This entry records a search for the pressure at which Zr2HfSiC4 (P3m1) attains a mean nearest-neighbour distance of 2.03 Å to within 0.01 Å, using PBEsol in GPAW. For this question the available runs cover 0, 2.5, 5 and 10 GPa only.

The opening run is made at 0 GPa and comes out at 2.07 Å. Given that pressure usually brings the atoms closer together, a result that is too high calls for a move toward 5 GPa. The run there gives 2.05 Å. A straight line through the last two runs reaches the target at about 10.0 GPa. The nearest available setting is 10 GPa, which gives 2.03 Å. The value is close enough to the target of 2.03 Å, which ends the search after three runs.